The task: find the pressure at which HgPbS2 (R-3m) has a lattice parameter a of 3.9212 Å, within 0.0050 Å. We use LDA in the unnamed code for each run. Only a fixed set of settings can be run: 0, 2, 4, 6 and 8 GPa.

At 0 GPa, the first run gives 4.0005 Å. The last value was too high. Since pressure usually shortens the lattice parameters, the right move is toward 4 GPa. The result there is 3.9420 Å. A straight line through the last two runs reaches the target at about 5.4 GPa. The nearest available setting is 6 GPa. It gives 3.9196 Å. That is within the tolerance, so the search stops here.